### Crystals of space group P1 selected by their volume per atom

We ask which of 10 crystals of space group P1 has a volume per atom of 14.100 Å³, within 0.600 Å³. The volume per atom is calculated with LDA in VASP, one candidate at a time.

The known mean atomic mass of each candidate is shown below.

```
candidate        mean atomic mass (u)
Cs2Zn2B2As3PO16                  35.8
Cs2Zn2B2AsP3O16                  32.4
Mg5Zn3Te2Se6                     65.4
K2Li8TaNbO10                     25.8
AlTlCu2SeS3                      66.7
Li4SiGe3O10                      24.1
Mg3ZnTeSe3                       62.9
AlInCu2SeS3                      55.5
ScAl6Ga3In2P12                   42.4
Ba4Se3S5                         78.9
```

Earlier results give a useful pointer here: among crystals of space group P1, those with a higher mean atomic mass tend, in most cases, to have a larger volume per atom as well. We begin with Mg3ZnTeSe3, for which the calculation gives 26.017 Å³. Since the value is too high, we move to a crystal with a lower mean atomic mass, namely Li4SiGe3O10 at 24.1 u. Its result is 11.832 Å³. Drawing a straight line through the two most recent results, the target corresponds to a mean atomic mass of roughly 30.3 u. Of the candidates left, Cs2Zn2B2AsP3O16 (32.4 u) is nearest, and its result is 13.878 Å³. Since this result falls within the tolerance, this is the crystal that was sought, found after three runs.